## Strain along [001] under uniaxial stress and the density of FeNi (P4/mmm)

This entry tracks a search over strain along [001] under uniaxial stress for FeNi (P4/mmm). The target is a density of 8.562 g/cm³ within 0.007 g/cm³, and each run uses r2SCAN-L in VASP. Runs can be done at -2.4, -1.2, 0, +1.2 and +2.4 % only.

The search starts at 0 %, which gives 8.526 g/cm³.

Because stretching a crystal usually lowers its density, a value that is too low means stepping toward −1.2 %. Result: 8.561 g/cm³.

That meets the target: −1.2 % gives 8.561 g/cm³, after two runs in total.